Among 12 crystals that contain lutetium, we looked for a crystal whose band gap came to 2.40 eV, to within 0.20 eV, running RPBE in VASP 6.6.1 for one candidate at a time.

We already had the mean atomic mass for each candidate, as the table below shows.

```
candidate           mean atomic mass (u)
LuScN2 (P4/mmm)                       62
LuTaO4 (P-4m2)                        70
LuYIr6C4 (P6/mmm)                    122
LaLu2YO6 (P4/mmm)                     67
Na2LaLuO4 (I-4m2)                     53
LaLuAl2O6 (R32)                       46
LuTaO4 (C2/c)                         70
LuScAl2O6 (I-42m)                     37
LuYIr6B3C (P-6m2)                    122
LuYIr6B2C2 (P-6m2)                   122
LuYIr6BC3 (P-6m2)                    122
LuYIr6B4 (P6/mmm)                    122
```

For crystals that contain lutetium, earlier results suggested that when the mean atomic mass was higher, the band gap was mostly smaller. That steered the choice.

We picked Na2LaLuO4 to start with, and it came out at 3.55 eV.

To bring the value down, the next pick had a higher mean atomic mass. It was LuTaO4 (P-4m2), whose mean atomic mass was 70 u, and the result was 2.52 eV.

That matched the target of 2.40 eV, and the search ended after two runs.